The task is to identify, from 11 crystals that contain boron, a crystal whose density equals 3.066 g/cm³ within 0.100 g/cm³. I proceed candidate by candidate, calculating the density with PBEsol in VASP 6.6.1.

The table below gives the mean atomic mass of every candidate, which was known before the search began.

<table>
<tr><th>candidate</th><th>structure</th><th>mean atomic mass (u)</th></tr>
<tr><td>AlGa2In2BAs6</td><td>Cm</td><td>71</td></tr>
<tr><td>Sc2In3B3N8</td><td>Pm</td><td>36</td></tr>
<tr><td>B3SbP2</td><td>Imm2</td><td>36</td></tr>
<tr><td>AlBSF4</td><td>F-43m</td><td>21</td></tr>
<tr><td>KBC7</td><td>Amm2</td><td>15</td></tr>
<tr><td>LiAgB2S4</td><td>I-4</td><td>33</td></tr>
<tr><td>B2PN</td><td>R3m</td><td>17</td></tr>
<tr><td>B12Bi2SbAs3P6</td><td>Pm</td><td>45</td></tr>
<tr><td>Fe2CoPdB4</td><td>Pm</td><td>40</td></tr>
<tr><td>InCu2BS4</td><td>I-4</td><td>48</td></tr>
<tr><td>CrWMo2B16</td><td>P-1</td><td>30</td></tr>
</table>

For crystals that contain boron, previous results indicate that the density is mostly higher when the mean atomic mass is higher. This tells me which candidate to take next. The first candidate is CrWMo2B16, with a density of 6.114 g/cm³. Too high. The next choice is therefore KBC7, with a lower mean atomic mass of 15 u. Its result is 1.896 g/cm³. The result is below the target. Moving to a higher mean atomic mass, I took AlBSF4, at 21 u, which gives 3.005 g/cm³. That matches the target of 3.066 g/cm³, and the search among the crystals is complete.